Let's find which of 10 crystals of space group Pmma reaches a density of 6.09 g/cm³, within 0.30 g/cm³. The density of each candidate comes from PBE+D3(BJ) in VASP, one at a time.

We start with the mean atomic mass, which is known for all of them.

```
candidate  mean atomic mass (u)
MgCl2                        32
HgPbO2                      110
Se                           79
AuHg3O2                     138
MoTeSe                      101
NbMoSe4                      84
CdPbO2                       88
WMoSe4                       99
S                            32
NaHg3O2                     109
```

The choice is guided by earlier results for crystals of space group Pmma, in which a higher mean atomic mass mostly came with a higher density.

1. Let's begin with HgPbO2. Its density is 11.24 g/cm³.
2. Too high. We go to a lower mean atomic mass and take MgCl2, whose mean atomic mass is 32 u. That gives 2.32 g/cm³.
3. The value is below the target, so we move to Se, with its higher mean atomic mass of 79 u. It gives 5.94 g/cm³.

That is within the tolerance, so this crystal is the one we were looking for, found after three runs.